# Screening crystals of space group I-4m2 for a crystal with a given effective electron mass

The task is to pick, from 11 crystals of space group I-4m2, a crystal with an effective electron mass of 0.100 mₑ within 0.020 mₑ. We calculate the effective electron mass with PBEsol in Quantum ESPRESSO, one candidate at a time.

Earlier calculations give the band gap for every candidate, as listed in the following table.

```
candidate  band gap (eV)
Al2InAs2P            1.2
AlGa4As4P            0.9
Mg4SbNCl2            0.5
Mg4PNCl2             1.6
ScAl2N3              2.4
Al2BP3               0.7
CaLiAgS2             0.7
Mg4AsNCl2            1.2
YScIn2N4             1.2
AlIn2N3              0.5
ScNbSi2O8            3.0
```

Since earlier results for crystals of space group I-4m2 show that a larger band gap mostly goes with a larger effective electron mass, this trend serves as a guide in the search. For AlGa4As4P, the first candidate, the result is 0.062 mₑ. Being below the target, this points to a larger band gap, so we try Al2InAs2P at 1.2 eV. It yields 0.106 mₑ. That settles the search: this crystal is the one that was looked for.